To find a formation energy of -0.47 eV/atom, within 0.03 eV/atom, among 9 crystals of the WC type that contain ruthenium, we calculate the formation energy of single candidates in turn, with PBEsol in the unnamed code.

The mean nearest-neighbour distance of each candidate is known from earlier calculations and is listed below.

| candidate | mean nearest-neighbour distance (Å) |
|---|---|
| RuSi | 2.457 |
| PtRu | 2.697 |
| RuW | 2.724 |
| CuRu | 2.605 |
| AlRu | 2.546 |
| MgRu | 2.730 |
| RhRu | 2.645 |
| AuRu | 2.761 |
| IrRu | 2.665 |

Among crystals of the WC type that contain ruthenium, a larger mean nearest-neighbour distance has mostly gone together with a higher formation energy in earlier results, and this guides our choice. The first candidate is IrRu, and its formation energy comes out as -0.03 eV/atom. This is too high, so we turn to a crystal with a smaller mean nearest-neighbour distance: AlRu, whose mean nearest-neighbour distance is 2.546 Å. It gives -0.45 eV/atom. The search is finished, since this crystal comes close enough to -0.47 eV/atom. It took two runs.